Goal: a volume per atom of 18.815 Å³ for HfTiO4 (Pmc2_1), within 0.040 Å³, by tuning the biaxial strain in the (100) plane. Calculations: r2SCAN in the unnamed code. Runs are possible at -1.5, -0.75, 0, +0.75 and +1.5 % and at no other setting.

At -1.5 % the result is 17.937 Å³.

Result is too low. From physics, stretching a crystal usually gives it more volume. Next I ran 0 %, and it gave 18.413 Å³.

The last two runs, joined by a straight line, point to about +1.27 %. The closest I can take is +1.5 %, which gives 18.827 Å³.

Good enough: the result is within tolerance, and I made three runs in total.